The transverse strain of FeSe2 (Pnnm) is to be brought to −0.39 %, with a tolerance of 0.05 %, by varying the strain along [001] under uniaxial stress. All values are obtained from LDA calculations in SIESTA 5.4.2. It is assumed that runs are possible at -2, -1, +1 and +2 % and at no other settings.

A starting value of −0.24 % is obtained at +1 %. The next setting is fixed by the observation that a crystal that is stretched in one direction usually shrinks across it. As the present value is too high, the run is made at +2 %. It gives −0.47 %. No setting meets the tolerance. The neighbouring settings +1 % and +2 % give results on either side of −0.39 %, and the nearer of them, from +2 %, is −0.47 %. Linear interpolation between the two places the target at about +1.7 %.